Matching a set shear modulus within crystals that contain vanadium

Which of 13 crystals that contain vanadium has a shear modulus of 48 GPa, within 5 GPa? The shear modulus is calculated for one candidate at a time with MACE-MPA-0 in MACE. Earlier calculations give the volume per atom of each candidate:

| candidate | structure | volume per atom (Å³) |
|---|---|---|
| TaVBe2C2 | P-6m2 | 8.48 |
| TiV7O16 | P1 | 10.87 |
| VPt3 | Cu3Au type | 15.11 |
| Ta3Nb2VAsP5 | Cm | 15.45 |
| Ta4NbVN6 | P3 | 10.91 |
| VCoNiRuSi8 | Cm | 14.09 |
| Ti2V2WC5 | R-3m | 9.67 |
| ZrV4N5 | R-3m | 9.30 |
| Ti2V2CN | Pm | 11.79 |
| ScVAl2 | Pmmm | 16.65 |
| Ta3Nb4VC4 | P3m1 | 13.64 |
| Ta2V2CN3 | P3m1 | 9.73 |
| HfTiVN3 | I4mm | 10.24 |

Trend from earlier results, limited to crystals that contain vanadium: larger volume per atom, mostly lower shear modulus. Candidates are picked accordingly. First calculated: Ta3Nb4VC4, at 108 GPa. To bring the value down, ScVAl2 is taken next, with a larger volume per atom of 16.65 Å³. It gives 51 GPa. The target value 48 GPa is met by this crystal, and the search stops.